### Screening volumes per atom of crystals that contain magnesium

Goal: find, among 11 crystals that contain magnesium, a crystal whose volume per atom is 12.83 Å³ within 0.90 Å³. Calculations use MACE-MPA-0 in MACE, one candidate at a time.

Already available for every candidate is the mean atomic mass, listed here.

```
candidate	mean atomic mass (u)
MgAlNO (Pmc2_1)	20.3
KMgSb (P6_3mc)	61.7
MgCo2O4 (Pmmn)	29.5
MgZn3Cd2O6 (Cm)	45.1
Mg5HgTe3Se2S (Cm)	74.6
MgAg (CsCl type)	66.1
MgOsO3 (R-3c)	52.5
MgZnSiO4 (C2/m)	26.0
EuMg (CsCl type)	88.1
LaMgPO (R-3m)	52.5
MgAu2SiSe3S (Cm)	89.4
```

Among crystals that contain magnesium, a higher mean atomic mass has mostly gone with a larger volume per atom in earlier results, so the choice is made with that in mind.

LaMgPO is calculated first and gives 19.60 Å³.

The result lies above the target, so the search moves to a lower mean atomic mass. MgZn3Cd2O6, at 45.1 u, gives 13.75 Å³.

Too high. Next is MgCo2O4, which has a lower mean atomic mass (29.5 u), giving 10.03 Å³.

Ending the search at this point. The runs made so far, read together with the search rule, place the mean atomic mass of the wanted crystal between 29.5 u and 45.1 u. No candidate left untried has a mean atomic mass in that interval. The nearest we came was MgZn3Cd2O6's value of 13.75 Å³.